# Finding the biaxial strain in the (001) plane that gives Y6ScGaN8 (P2/m) a chosen volume per atom

We want to find the biaxial strain in the (001) plane at which the volume per atom of Y6ScGaN8 (P2/m) comes to 13.9 Å³, to within 0.1 Å³, and use PBEsol calculations in VASP for this purpose. We cannot choose the setting freely, because runs are possible only at -3, -1.5, 0, +1.5 and +3 %.

The search begins at 0 %, where the value is 13.3 Å³. As stretching a crystal usually gives it more volume, and the present value is too low, the search moves towards +1.5 %. With this setting we obtain 13.6 Å³. A straight line through the last two runs reaches the target at about +3.0 %. The nearest setting available is +3 %, which gives 13.9 Å³. This result is close enough to the target of 13.9 Å³, and the search stops after three runs.